# Searching crystals of the CsCl type for a wanted lattice parameter a

The aim here is to find, among 12 crystals of the CsCl type, one with a lattice parameter a of 3.54 Å to within 0.03 Å. Each candidate is calculated in turn using LDA in GPAW 26.7.0. The mean atomic mass is already known for each candidate and is listed below.

| candidate | mean atomic mass (u) |
|---|---|
| AlNi | 42.84 |
| LuCd | 143.69 |
| LiBi | 107.96 |
| MnPt | 125.01 |
| MnNi | 56.82 |
| MnPd | 80.68 |
| ZnCu | 64.46 |
| ZrHf | 134.86 |
| RuGe | 86.85 |
| MgPd | 65.36 |
| TiTa | 114.41 |
| ScAg | 76.41 |

Looking at earlier results for crystals of the CsCl type, a higher mean atomic mass usually comes with a larger lattice parameter a. The search makes use of this.

1. We begin with TiTa, whose lattice parameter a comes out as 3.20 Å.
2. The last result is too low, which points to a crystal with a higher mean atomic mass. For LuCd, with 143.69 u, we get 3.55 Å.

This crystal fits the target of 3.54 Å, which ends the search.